For SiO2 (P6_3/mmc), the question is which shear strain between [1-100] and [11-20] gives a minimum direct gap of 6.22 eV within 0.01 eV. Each run is a revPBE+D3(BJ) calculation in SIESTA. The geometries were relaxed with PBEsol prior to these calculations. Calculations are available only at 0, +1.5, +3 and +4.5 %.

Starting at 0 %, the run gives 6.35 eV. Because the first run, at the end of the range, gave too high a value, all remaining candidates lie on one side. The next is +1.5 %, with a result of 6.33 eV.

Right direction, not far enough: the next run is at +4.5 %, giving 6.22 eV. The run at +4.5 % gives 6.22 eV, which meets the target of 6.22 eV.